A crystal with a chosen effective hole mass among crystals of space group Amm2 that contain oxygen

Candidates from a set of 10 crystals of space group Amm2 that contain oxygen are calculated one at a time with mBJ in VASP 6.6.1, until one shows an effective hole mass of 0.777 mₑ within 0.050 mₑ. Before these calculations, the crystal structures are relaxed with r2SCAN. The following table gives the minimum direct gap of each candidate as obtained in earlier calculations.

```
candidate   minimum direct gap (eV)
KScZr2O6                        4.8
KScHf2O6                        4.8
CaHf2PbO6                       4.4
CaHf2SnO6                       4.0
CaZn3O4                         3.2
SrCaHf2O6                       5.5
KScSn2O6                        3.9
SrZr2PbO6                       4.8
NbPb2BiO6                       2.6
SrCa2Ti3O9                      3.3
```

The choice follows a trend from earlier results for crystals of space group Amm2 that contain oxygen: those with a larger minimum direct gap mostly show a larger effective hole mass. Starting with SrZr2PbO6, we find an effective hole mass of 1.808 mₑ. This is too high, so we turn to a crystal with a smaller minimum direct gap: CaZn3O4, with 3.2 eV, gives 1.278 mₑ. The value exceeds the target, and we choose NbPb2BiO6, whose minimum direct gap is smaller at 2.6 eV. It gives 0.730 mₑ. With this result, the search finds the crystal that matches the target of 0.777 mₑ.